This part of the report searches for the strain along [001] under uniaxial stress that gives Cu2HgSnSe4 (I-42m) a volume per atom of 25.633 Å³, within 0.010 Å³, based on calculations with SevenNet-l3i5 in SevenNet. Only the settings 0, +1.5, +3 and +4.5 % were available for the runs.

I started with a run at 0 %, which gives 25.557 Å³. Physics gives a clear hint here: stretching a crystal usually gives it more volume. With the value too low, the next setting to try was +1.5 %, and it produced 25.631 Å³. That is within the tolerance, so this run concluded the search.